Which of 12 crystals that contain phosphorus has a Debye temperature of 339.9 K, within 10.0 K? I calculate the Debye temperature with PET-OMat-S in UPET, one candidate at a time.

From earlier calculations, I already have the mean nearest-neighbour distance for every candidate:

| candidate | structure | mean nearest-neighbour distance (Å) |
|---|---|---|
| Ga4In2As3P3 | P3m1 | 2.48 |
| Ca3Ag3BiP2 | P-6 | 2.85 |
| AlGa2PN2 | I-4m2 | 2.04 |
| Ga3BSbP3 | P3m1 | 2.32 |
| Li4Zn4As3P | P-43m | 2.54 |
| Ga6PN5 | P31m | 2.01 |
| FeCoP | P-62m | 2.21 |
| CoW4P | P4/mcc | 2.50 |
| SrAg2BiP | I4mm | 2.84 |
| CdFeCoSb2P6O24 | R3 | 1.61 |
| Al4PN3 | R3m | 1.96 |
| AlGaInP3 | P3m1 | 2.42 |

For crystals that contain phosphorus, a larger mean nearest-neighbour distance has mostly gone with a lower Debye temperature in earlier results, and this guided my choice. My first calculation is for CdFeCoSb2P6O24 and gives 479.9 K. The result is too high. I move to a larger mean nearest-neighbour distance and try Al4PN3 (1.96 Å), which gives 731.4 K. The result for Al4PN3 moved away from the target, against the rule of thumb, so the mean nearest-neighbour distance is not all that counts. I continue the search. Since the value is above the target, I choose Ca3Ag3BiP2, whose mean nearest-neighbour distance is larger at 2.85 Å. Its result is 266.3 K. A linear estimate from the last two results points to a mean nearest-neighbour distance near 2.71 Å. The closest remaining candidate is SrAg2BiP, at 2.84 Å, which gives 173.1 K. Contrary to the rule of thumb, SrAg2BiP took the value further from the target. The mean nearest-neighbour distance clearly does not decide everything, and I go on. Since the value is below the target, I choose AlGaInP3, whose mean nearest-neighbour distance is smaller at 2.42 Å. Its result is 382.2 K. A straight line through the last two results puts the target at a mean nearest-neighbour distance of about 2.50 Å. Of the remaining candidates, CoW4P comes nearest (2.50 Å), and it gives 342.5 K. This is the crystal I was looking for.